This report tracks a search among 12 crystals that contain magnesium for a formation energy of −1.275 eV/atom within 0.100 eV/atom, using PBE in GPAW, one candidate per run.

Earlier calculations give the following mean nearest-neighbour distance for the candidates:

| candidate | structure | mean nearest-neighbour distance (Å) |
|---|---|---|
| LiMgBi | half-Heusler | 2.8419 |
| Mg2ZrTiO6 | Amm2 | 1.9275 |
| MgPbSeS | Pmm2 | 2.6243 |
| MgF2 | Imma | 1.9279 |
| MgAu4Sn | F-43m | 2.9528 |
| MgSnAs2 | R3m | 2.6118 |
| MgZn2CdO4 | Amm2 | 2.0120 |
| MgMn2Se3 | Cmcm | 2.6961 |
| Li4Mg8GaAg3 | Pm-3m | 2.8828 |
| Sr7Mg | P-6m2 | 4.0987 |
| MgZnSnO4 | Pmc2_1 | 1.9825 |
| Mg6Se5S | P3m1 | 2.5565 |

Earlier results show that for crystals that contain magnesium the mean nearest-neighbour distance and the formation energy mostly rise together: a larger mean nearest-neighbour distance, a higher formation energy. The choice follows this rule.

1. Run 1, Li4Mg8GaAg3: −0.221 eV/atom.
2. Too high. We move to a smaller mean nearest-neighbour distance and take Mg6Se5S (2.5565 Å), which gives −1.287 eV/atom.

With the target, −1.275 eV/atom, met, this is the crystal sought. The search ends after two runs.